My aim in this section is to find the thickness of a film with (100) faces at which MgO (P4_2/mnm) attains a mean nearest-neighbour distance of 1.935 Å, to within 0.003 Å. The calculations were done with rigid-ion Morse, using LAMMPS. The available data are limited to the settings 5.6, 8.3, 11.1 and 13.9 Å.

At 5.6 Å, the starting point, the result is 1.879 Å.

I began at one end of the range of settings, and the result there was too low. All remaining candidates lie on the opposite side, so the second run uses 8.3 Å. It gives 1.923 Å.

That step was in the right direction but too short. The next run, further on at 13.9 Å, gives 1.941 Å.

Since the target is bracketed by the runs at 8.3 Å and 13.9 Å, the next run was at 11.1 Å, between the two. The result is 1.934 Å.

That is close enough to 1.935 Å, and the search is complete.

All of the runs discussed so far appear in the table that follows, in the order in which I performed them.

| thickness (Å) | mean nearest-neighbour distance (Å) |
|---|---|
| 5.6 | 1.879 |
| 8.3 | 1.923 |
| 13.9 | 1.941 |
| 11.1 | 1.934 |